We want to find the share of Te replaced by S at which BeTe (zinc blende) has a longitudinal speed of sound of 5.74 km/s, to within 0.20 km/s. The calculations use PET-OMAD-S in UPET. Calculations can be done at 0, 25, 50, 75 and 100 % and at no other settings.

We start at 25 % and get 5.04 km/s. The value is too low, and one run alone does not show the direction, so we add a run at 0 %. Result: 4.63 km/s.

A linear estimate from the last two points puts the target near 68 %, so we run at 75 %, the closest setting, and get 6.70 km/s. A straight line through the last two runs reaches the target at about 40 %. The nearest available setting is 50 %, and it gives 5.79 km/s. This is within the tolerance, and no further runs are needed.

The table below lists all the runs described above, in the order they were made.

```json
[
  {"share replaced (%)": 25, "longitudinal speed of sound (km/s)": 5.04},
  {"share replaced (%)": 0, "longitudinal speed of sound (km/s)": 4.63},
  {"share replaced (%)": 75, "longitudinal speed of sound (km/s)": 6.70},
  {"share replaced (%)": 50, "longitudinal speed of sound (km/s)": 5.79}
]
```